The volume per atom of Hf2WMo3N6 (P3m1) was to be brought to 10.226 Å³, within 0.009 Å³, by choice of the pressure. The runs used PBEsol in VASP. Only the settings 0, 1.5, 3, 4.5 and 6 GPa were available for the runs.

At 0 GPa, the first run gave 10.405 Å³.

Because pressure lowers the volume per atom and the value so far was too high, the setting 1.5 GPa was tried next. It gave 10.358 Å³.

A linear estimate from the last two runs put the target at about 5.7 GPa. The run was made at 6 GPa, the nearest available, and gave 10.227 Å³.

The result fell within the tolerance, and no further runs were needed.